Which pressure gives HfFe2 (P6_3/mmc) a mean nearest-neighbour distance of 2.5604 Å, within 0.0060 Å? Runs with CHGNet 0.3.0 in the chgnet package settle the question. Calculations are available only at the following settings: 0, 5, 10 and 15 GPa.

At 0 GPa, the first run yields 2.6034 Å. The result is too high, and because pressure usually brings the atoms closer together, the next setting is 10 GPa. It yields 2.5449 Å.

The runs at 0 GPa and 10 GPa lie on either side of the target. At 5 GPa, in between, the value is 2.5737 Å. The search ends without a setting that meets the target. The settings 5 GPa and 10 GPa are adjacent, and their results enclose 2.5604 Å, yet both lie outside the tolerance. Of the two, 5 GPa comes closest with 2.5737 Å. Interpolating linearly gives about 7.3 GPa.